This memo describes a search for the biaxial strain in the (100) plane at which AlGaIn2As4 (Pm) has a strain normal to the plane of 1.50 %, within 0.10 %. Each run is a calculation with PBE in VASP 6.6.1. Calculations can be run only at the following settings: -3, -1.5, +1.5 and +3 %.

We start at +3 %, which gives −1.28 %. The value so far is too low. Since a crystal that is stretched in a plane usually gets thinner across it, the next run moves to −1.5 %, which gives 0.71 %. A linear estimate from the last two runs puts the target at about −3.3 %. We run the nearest available setting, −3 %, and get 1.45 %. That result is close enough to 1.50 %, and the search stops.